### Memo: biaxial strain in the (0001) plane needed to reach a target volume per atom for Ga8As7P (P3m1)

Question: at which biaxial strain in the (0001) plane does the volume per atom of Ga8As7P (P3m1) reach 20.944 Å³, within 0.040 Å³? Calculations with LDA in VASP are used to answer it. Runs are available only at -2.4, -1.6, -0.8 and 0 %.

Starting at 0 % yields 21.748 Å³. The value so far is too high. Since stretching a crystal usually gives it more volume, the next run moves to −1.6 %, which gives 21.194 Å³. Drawing a straight line through the last two results puts the target near −2.32 %. At −2.4 %, the nearest setting available, the result is 20.921 Å³. This lies within tolerance of the target of 20.944 Å³, and the search ends after three runs.